The biaxial strain in the (100) plane at which the band gap of SiO2 (rutile) reaches 5.645 eV, within 0.050 eV, was sought by calculations at the LDA level with SIESTA. Only the settings -2, -1, 0, +1 and +2 % can be used for the runs.

At -2 %, a value of 6.134 eV was obtained in the first run.

A value above the target was obtained in the first run, which used a setting at one end of the range. The search is therefore continued on the one remaining side, with -1 %. The result is 5.870 eV.

A linear estimate from the two most recent runs gives about -0.1 %. Since 0 % is the nearest available setting, it was used. The result was 5.637 eV.

This lies within the tolerance, and the search is ended.